There are 10 crystals of three elements to choose from, and the goal is an energy of the first bright exciton of 5.0 eV within 0.1 eV. Candidates are calculated in turn with HSE06+BSE in VASP. Before these calculations, the structures had been relaxed with HSE06.

Earlier calculations already provide the refractive index at 589 nm with excitons of all candidates:

| candidate | structure | refractive index at 589 nm, with excitons |
|---|---|---|
| ZnCN2 | I-42d | 1.979 |
| PNO | I2_12_12_1 | 1.813 |
| AlCuO2 | R-3m | 2.460 |
| MgZr2O5 | Cmcm | 2.015 |
| CaPbF4 | P4/mmm | 1.815 |
| SiC3N4 | Pm | 2.363 |
| TiSnO4 | I-4m2 | 2.308 |
| Ca3Nb2O8 | C2/m | 1.969 |
| NbAlO4 | C2/m | 2.074 |
| YTaO4 | P2/c | 2.183 |

In earlier results for crystals of three elements, the refractive index at 589 nm with excitons and the energy of the first bright exciton mostly move in opposite directions. A higher refractive index at 589 nm with excitons therefore points to a lower energy of the first bright exciton, and that guides the choice. For SiC3N4, the first candidate, the result is 4.0 eV. The last result lies below the target. Going to a lower refractive index at 589 nm with excitons, the choice is NbAlO4 with 2.074, giving 4.5 eV. The result is below the target, so I moved to a crystal with a lower refractive index at 589 nm with excitons, namely Ca3Nb2O8 at 1.969. It gives 4.9 eV. This is close enough to 5.0 eV, and the search ends here after three runs.